Picking, from crystals that contain chlorine, a crystal with a chosen band gap

Suppose a band gap of 5.55 eV is required, within 0.20 eV. Which of 10 crystals that contain chlorine provides it? We calculate candidates one at a time, using GPAW 26.7.0 with PBE0@PBE. The crystal structures used here had previously been relaxed with PBEsol.

We start from the mean atomic mass, which is known for all candidates:

\begin{tabular}{lrr}
\hline
candidate & structure & mean atomic mass (u) \\
\hline
Ba2PCl & R-3m & 85 \\
Ba2NCl & R-3m & 81 \\
NaLiAg2Cl4 & Pmm2 & 48 \\
Rb3Sb2Cl9 & P321 & 58 \\
RbBa2PCl2 & P-6m2 & 77 \\
NaClF2 & R-3m & 24 \\
KCl & rock salt & 37 \\
K2MgCl2F2 & I4/mmm & 30 \\
Ca2BrCl3 & P-6m2 & 44 \\
BaCl2 & fluorite & 69 \\
\hline
\end{tabular}

Earlier results for crystals that contain chlorine show that those with a higher mean atomic mass mostly have a smaller band gap. This guides the choice of the next candidate. We begin with Ba2PCl and obtain 2.52 eV. As the value falls short of the target, the next candidate should have a lower mean atomic mass. This is NaLiAg2Cl4, at 48 u, which gives 4.36 eV. Next, a linear estimate gives a mean atomic mass of about 24 u, and NaClF2, with 24 u, is the closest candidate left. It gives 5.54 eV. Since this crystal meets the target, the search is complete after three runs.